### Crystals that contain carbon: finding a match for a target density

Here we have 12 crystals that contain carbon, and we want the one whose density is 8.4 g/cm³, within 0.3 g/cm³. We'll compute density candidate by candidate with PBE in Quantum ESPRESSO. What we do know up front is the mean atomic mass of every candidate:

```
candidate  structure  mean atomic mass (u)
Zr3HfC2N2       Cmmm                 63.02
Mg3TeC         Pm-3m                 42.51
Y3GaC          Pm-3m                 69.69
ZrHfCN        P4/mmm                 73.93
ZrNbCN           R3m                 52.54
Sr2Hg2TeC        P-6                119.34
Nb2W3C2N3      P-6m2                 80.34
NbCrC2         P-6m2                 42.23
Zr2V3C2N3       I4mm                 40.13
ZrHf6C7         R-3m                 89.02
Si5Ge2C3         R3m                 32.17
TiNb2CN2       P-3m1                 45.62
```

Here's a helpful pattern: among crystals that contain carbon, the mean atomic mass and the density tend to rise together. A higher mean atomic mass mostly means a higher density.

We start with ZrHf6C7, and its density comes out at 11.7 g/cm³.

The value being too high, the search turns to Zr3HfC2N2, which has a lower mean atomic mass (63.02 u). Its calculated value is 8.4 g/cm³.

So this is the crystal we were looking for.